**Target Young's modulus in crystals that contain silicon**

We look for a Young's modulus of 282.09 GPa, within 8.00 GPa, among 10 crystals that contain silicon. Each candidate gets its own PBEsol calculation in the unnamed code. Earlier calculations give the volume per atom for each candidate. The values are listed below.

```
candidate            volume per atom (Å³)
SiGe3Sn2 (Imm2)                    25.867
Mg4TiSiO8 (F-43m)                   9.986
Ti2V2Si4As3P (I4mm)                14.402
PtIrSi2 (Pmc2_1)                   14.479
Hf2SiGeO8 (I-4)                     9.983
Co3IrSi4 (R3)                      11.295
SiGe3Sn2 (P3m1)                    26.043
MgZnSiS4 (Imma)                    18.534
Zr3WSi2 (Fmm2)                     17.368
Cu2SiSnP4 (I-4)                    19.028
```

Among crystals that contain silicon, those with a larger volume per atom mostly have a lower Young's modulus. We use this trend to choose the next candidate.

For the first candidate, SiGe3Sn2 (Imm2), the Young's modulus is 92.48 GPa.

The result is below the target, so we pick a crystal with a smaller volume per atom. This is PtIrSi2, with 14.479 Å³. It yields 265.51 GPa.

A straight line through the two latest results hits the target at a volume per atom of roughly 13.388 Å³. The best match left is Ti2V2Si4As3P with 14.402 Å³. Its value is 279.82 GPa.

This is within the tolerance. The search is complete.